At which pressure does the lattice parameter a of LaVO4 (I4_1/amd) reach 7.422 Å, within 0.006 Å? We answer this with HSE06 calculations in VASP. Only the settings 0, 1.5, 3 and 4.5 GPa are available, so the search is limited to these values.

The first run, at 0 GPa, gives 7.461 Å. So far the result is too high. We know that pressure usually shortens the lattice parameters, so the next run uses 1.5 GPa. It gives 7.420 Å. That is within the tolerance, and the search ends after two runs.